Which of the 11 crystals that contain strontium reaches a formation energy of −2.2456 eV/atom, within 0.0900 eV/atom? To answer this, PBEsol calculations in the unnamed code are run for one candidate at a time.

For each candidate, the mean nearest-neighbour distance is already known from earlier calculations:

```
candidate           mean nearest-neighbour distance (Å)
BaNa3Sr2P3 (Amm2)                                2.9958
SrGeSn (P-6m2)                                   2.9843
SrZnTeO (Cmcm)                                   2.1562
SrMnTeO6 (P312)                                  1.9703
SrMgInAg (I4/mmm)                                3.0311
SrTaNO2 (I4/mcm)                                 2.1353
Sr3ZrOsO7 (I4mm)                                 2.1410
Sr2CdWO6 (Fm-3m)                                 2.1344
BaSrTi2O6 (I4mm)                                 2.0780
Sr4SnPbO8 (C2/m)                                 2.1669
Sr3ZrRuSnO9 (P3m1)                               2.1512
```

The choice draws on earlier results for crystals that contain strontium: those with a larger mean nearest-neighbour distance mostly show a higher formation energy.

A first calculation, for SrMgInAg, yields a formation energy of −0.2055 eV/atom.

This is too high, so a crystal with a smaller mean nearest-neighbour distance is next: Sr4SnPbO8, with 2.1669 Å. It gives −2.2767 eV/atom.

With −2.2767 eV/atom, Sr4SnPbO8 meets the target of −2.2456 eV/atom, after two runs.